Ni3Ge (Cu3Au type): the biaxial strain in the (111) plane that gives a chosen minimum optical phonon frequency

At which biaxial strain in the (111) plane does the minimum optical phonon frequency of Ni3Ge (Cu3Au type) reach 165 cm⁻¹, within 1 cm⁻¹? Calculations with PBEsol in VASP 6.6.1 answer this. Calculations can be done at -4.5, -3, -1.5 and 0 % and at no other setting.

The search begins at 0 %, with a result of 172 cm⁻¹.

A value that is too high at the outermost setting leaves a single direction open. The search therefore continues with −1.5 % and obtains 170 cm⁻¹.

A linear estimate from the last two runs puts the target at about −5.2 %. The nearest available setting, −4.5 %, gives 157 cm⁻¹.

A straight line through the last two runs reaches the target at about −2.7 %. The nearest setting available is −3 %, which gives 165 cm⁻¹.

This is within the tolerance, and the search ends.